In this exercise, the strain along [1-100] under uniaxial stress is varied until the uniaxial stress of MgZnCdO3 (P3m1) lies within 0.1 GPa of −0.5 GPa. The uniaxial stress is calculated with CHGNet 0.3.0 in the chgnet package. You may choose from -1.5, -0.75, +0.75 and +1.5 %, and no other settings are possible.

A first calculation at +1.5 % yields 1.0 GPa. So far the result is too high, and it is known that more stretching needs more tensile stress. The search therefore continues with −0.75 % and obtains −0.5 GPa. Since this is within the tolerance, no further runs are needed. In total the search took two runs.